## Selecting among films that contain zinc by band gap

Target: a band gap of 2.35 eV, within 0.08 eV, among 9 films that contain zinc. Each candidate is calculated with PBEsol in VASP, one after the other.

Values of the mean nearest-neighbour distance, known from earlier calculations, are available for every candidate:

```
candidate          crystal structure    film  mean nearest-neighbour distance (Å)
Mg2ZnS3(11-20)                 P-3m1   3.6 Å                               2.3077
ZnCo2Sn(110)                  P4/mmm   6.4 Å                               2.4899
ZnSnBi2(11-20)                   R3m   6.9 Å                               2.7798
ZnNi2Cu(110)                 Heusler   6.0 Å                               2.4042
MgZn3Cd2S6(10-10)               P31m  17.6 Å                               2.3457
Ca2MgZnPd(100)                  Imm2   8.7 Å                               2.7065
LuZnCuAs2(11-20)                P3m1   8.1 Å                               2.4890
MgZnCdO3(11-20)                 P3m1   7.7 Å                               1.9772
ScZnInO4(11-20)                  R3m   3.4 Å                               1.9600
```

The choice of candidate follows a trend from earlier results for films that contain zinc: where the mean nearest-neighbour distance is larger, the band gap is mostly smaller.

First calculated is Mg2ZnS3(11-20). Its band gap comes out as 1.96 eV. To raise the result, the search moves to a smaller mean nearest-neighbour distance, choosing MgZnCdO3(11-20) (1.9772 Å). Its result is 0.92 eV. The result for MgZnCdO3(11-20) moved away from the target, against the rule of thumb, so mean nearest-neighbour distance is not all that counts. The search continues. Since the value is below the target, a crystal with a smaller mean nearest-neighbour distance is chosen next. This is ScZnInO4(11-20), at 1.9600 Å, and it gives 2.36 eV. This crystal meets the target of 2.35 eV, found after three runs.